### Adjustment of biaxial strain in the (001) plane to set the density of Ti3TaSi4 (Pmmm)

The density of Ti3TaSi4 (Pmmm) was to be brought to 6.127 g/cm³, within 0.010 g/cm³, by choice of the biaxial strain in the (001) plane. The runs used r2SCAN in VASP 6.6.1. The set of settings was fixed in advance at 0, +1.5, +3 and +4.5 %, so runs could be made at these values only.

The first run, at +4.5 %, gave 5.870 g/cm³. Because stretching a crystal usually lowers its density and the value so far was too low, the setting +1.5 % was tried next. It gave 6.040 g/cm³. The last two runs, joined by a straight line, met the target near 0.0 %. The next run used 0 %, as near as was available, and gave 6.133 g/cm³. This was within the tolerance, and the search ended after three runs.

A record of all runs, in the order in which they were performed, is given below.

| strain (%) | density (g/cm³) |
|---|---|
| 4.5 | 5.870 |
| 1.5 | 6.040 |
| 0 | 6.133 |